The band gap of Al2O3 (R-3c) depends on the strain along [0001] under uniaxial stress. We seek the setting that gives 7.950 eV, within 0.005 eV, using calculations with HSE06@PBE in GPAW 26.7.0. The structures on which these results rest had been relaxed with PBEsol beforehand. Calculations are available only at the following settings: -3, -2, -1 and 0 %.

We begin at 0 %, which yields 7.978 eV. The first run was made at the extreme setting, and the value obtained is too high. Only settings on one side remain, so -2 % is taken next. It gives 7.916 eV.

Drawing a straight line through the two most recent points, we expect the target at roughly -0.9 %. The closest setting we can use is -1 %. It gives 7.950 eV. The result is within the tolerance, so the target of 7.950 eV is met and no further runs are needed.